Adjustment of strain along [11-20] under uniaxial stress to set the volume per atom of GaInP2 (P3m1)

Target: volume per atom of GaInP2 (P3m1) equal to 23.612 Å³ ± 0.020 Å³, varying the strain along [11-20] under uniaxial stress. Method: PBE+D3(BJ), run in SIESTA. Calculations are available only at the following settings: 0, +1, +2 and +3 %.

Run 1: at 0 %, result 23.271 Å³.

Present result: too low. Relevant relation: stretching a crystal usually gives it more volume. Next setting: +1 %. Result at +1 %: 23.390 Å³.

A straight line through the two most recent runs puts the target at roughly +2.9 %. The next run uses +3 %, the closest possible setting, and yields 23.615 Å³.

With this result the target of 23.612 Å³ is reached within the tolerance, and the search stops.